Screening of calcium-doped crystals for a target change in volume per atom

Calculations with PBEsol in VASP are used to find, among 11 calcium-doped crystals, one with a change in volume per atom of -1.77 % within 0.10 %. Each calculation treats a single candidate. For each candidate, the table below gives the distance to the site's neighbours obtained in previous calculations.

| candidate | crystal structure | defect | mean distance to neighbours (Å) |
|---|---|---|---|
| LiLaSb2 | P4/nmm | Ca-doped, cell of 32 atoms | 3.3898 |
| BaIr2P2 | I4/mmm | Ca-doped, cell of 25 atoms | 3.5544 |
| Cs2NaLaCl6 | Fm-3m | Ca-doped, cell of 40 atoms | 2.6766 |
| YGaN2 | P-4m2 | Ca-doped, cell of 32 atoms | 2.2827 |
| Lu4Sb3P | Pm-3m | Ca-doped, cell of 32 atoms | 2.9886 |
| RbYO2 | R-3m | Ca-doped, cell of 28 atoms | 2.3927 |
| YCo4B | P6/mmm | Ca-doped, cell of 36 atoms | 3.0785 |
| KMgP | Cmme | Ca-doped, −4.5% biaxial strain in the (110) plane, cell of 24 atoms | 3.4213 |
| ScIn3O6 | R3 | Ca-doped, cell of 40 atoms | 2.2978 |
| BaNi2P4 | I4/mmm | Ca-doped, cell of 28 atoms | 3.4658 |
| Y3Sc2InN6 | P2/m | Ca-doped, cell of 24 atoms | 2.4548 |

Within calcium-doped crystals, those with a larger distance to the site's neighbours have in earlier results mostly shown a smaller change in volume per atom. The next candidate is chosen with this in mind.

1. The first candidate is Ca-doped Cs2NaLaCl6, whose change in volume per atom comes out as 0.10 %.
2. The result exceeds the target. The next candidate is therefore Ca-doped BaNi2P4, whose distance to the site's neighbours is larger at 3.4658 Å. Its result is -1.43 %.
3. Since the value is too high, the search moves to a larger distance to the site's neighbours and takes Ca-doped BaIr2P2 (3.5544 Å), which yields -1.79 %.

This crystal is therefore the one sought, and the search ends.